At which biaxial strain in the (0001) plane does the density of HfTiNi2O6 (R3) come to 6.559 g/cm³, within 0.010 g/cm³? The question was answered with PET-OMat-S calculations carried out in UPET 0.3.1. Runs are available at -1.6, -0.8, 0, +0.8 and +1.6 % and at no other settings, which means the setting in question can only be one of these.

Starting at 0 %, the calculation gives 6.682 g/cm³.

It is known that stretching a crystal usually lowers its density. With the current value too high, this pointed the search toward +1.6 %, and the run there gave 6.553 g/cm³.

This satisfies the tolerance, and the search is complete.

Interpolated between the runs, the setting for exactly 6.559 g/cm³ comes to about +1.526 %.